# Finding among crystals of three elements a crystal with a given effective electron mass

This search looks among 12 crystals of three elements for one whose effective electron mass equals 0.41 mₑ, within 0.01 mₑ. Candidates are calculated one after the other with PBEsol+D3(BJ) in SIESTA.

Previous calculations have determined the band gap of each candidate. These values are collected in the table below.

```json
[
  {"candidate": "LiCuS", "structure": "half-Heusler", "band gap (eV)": 1.218},
  {"candidate": "Li4SO", "structure": "P-43m", "band gap (eV)": 2.708},
  {"candidate": "Ca4Bi2O", "structure": "I4/mmm", "band gap (eV)": 0.686},
  {"candidate": "In4Se3S", "structure": "P3m1", "band gap (eV)": 0.450},
  {"candidate": "Cd4HgSe5", "structure": "I-4m2", "band gap (eV)": 0.339},
  {"candidate": "Si5SnN8", "structure": "Pm", "band gap (eV)": 2.850},
  {"candidate": "CaMg2As2", "structure": "P-3m1", "band gap (eV)": 1.134},
  {"candidate": "MgHgS2", "structure": "P-4m2", "band gap (eV)": 1.356},
  {"candidate": "KCdF3", "structure": "cubic perovskite", "band gap (eV)": 3.050},
  {"candidate": "Al2SeS", "structure": "R3m", "band gap (eV)": 1.059},
  {"candidate": "Ca4Te3Se", "structure": "Pm-3m", "band gap (eV)": 1.535},
  {"candidate": "ZnSnO3", "structure": "R32", "band gap (eV)": 1.016}
]
```

The choice of candidates is guided by earlier results for crystals of three elements: there, a larger band gap mostly comes with a larger effective electron mass.

For the first candidate, LiCuS, the calculation gives 0.21 mₑ. Since the value is too low, a candidate with a larger band gap is chosen next. This is Li4SO, whose band gap is 2.708 eV, and its result is 0.41 mₑ. Li4SO meets the target with 0.41 mₑ, after two runs.